Which of 10 crystals of space group P-6m2 has a band gap of 1.2 eV, within 0.1 eV? The candidates were calculated one at a time with HSE06 in VASP to answer this. Before these calculations, all structures were relaxed with r2SCAN.

The candidates are listed below together with their mean atomic mass, known in advance.

| candidate | mean atomic mass (u) |
|---|---|
| Sc2GaInS6 | 46.68 |
| Cd2Cu2AsP | 76.30 |
| In2SbAs | 106.58 |
| Al2SbAs | 62.66 |
| Mg4Se3S | 45.77 |
| Sc2BeP2S | 32.16 |
| AlGaIn2O6 | 42.23 |
| Ga2SbAs | 84.03 |
| Sr3Te2Se | 99.51 |
| In2CdGeO6 | 51.07 |

The choice of candidates was guided by a trend seen earlier for crystals of space group P-6m2: where the mean atomic mass is higher, the band gap is mostly smaller.

Starting with In2CdGeO6, the calculation yields 0.0 eV.

Being too low, the result leads to Sc2BeP2S, a candidate with a lower mean atomic mass of 32.16 u. Its calculation gives 1.2 eV.

That matches 1.2 eV within the tolerance, so this crystal is the one being looked for.